Setting the mean nearest-neighbour distance of TaCrS4 (P-6m2) by adjusting the pressure

At which pressure does the mean nearest-neighbour distance of TaCrS4 (P-6m2) reach 2.404 Å, within 0.001 Å? Calculations with optB88-vdW in SIESTA answer this. Calculations can only be carried out at the following settings: 0, 0.5, 1 and 2 GPa.

We start at 0 GPa. The result is 2.409 Å. It is known that pressure usually brings the atoms closer together. Since the value so far is too high, this points the search toward 0.5 GPa, and that setting gives 2.407 Å.

A linear estimate based on the last two runs gives about 1.25 GPa. Running at the nearest setting, 1 GPa, yields 2.404 Å. The search is therefore complete after three runs, with the result within the tolerance.

Here are all the runs in the sequence in which they were done.

| pressure (GPa) | mean nearest-neighbour distance (Å) |
|---|---|
| 0 | 2.409 |
| 0.5 | 2.407 |
| 1 | 2.404 |